### The density of crystals with the zinc-blende structure that contain carbon and the search for a match

There are 12 crystals with the zinc-blende structure that contain carbon to choose from. We want one with a density of 8.1 g/cm³, give or take 0.4 g/cm³. Each candidate is calculated in turn with PBE in the unnamed code. The table below gives the mean atomic mass of each candidate, which is known in advance.

```
candidate  mean atomic mass (u)
BC                        11.41
PtC                      103.55
RhC                       57.46
WC                        97.93
LaC                       75.46
ZrC                       51.62
SiC                       20.05
HfC                       95.25
SbC                       66.89
BaC                       74.67
LuC                       93.49
CeC                       76.07
```

The choice follows a trend seen in earlier results for crystals with the zinc-blende structure that contain carbon. In these crystals, the density mostly rises with the mean atomic mass. A higher mean atomic mass usually means a higher density.

BaC comes first. It gives 3.7 g/cm³.

To bring the value up, we need a higher mean atomic mass. PtC has 103.55 u and gives 13.1 g/cm³.

A linear estimate points to a mean atomic mass near 88.19 u. The nearest remaining candidate is LuC, with 93.49 u. Its result is 8.4 g/cm³.

This crystal is the one that was sought, and the search stops.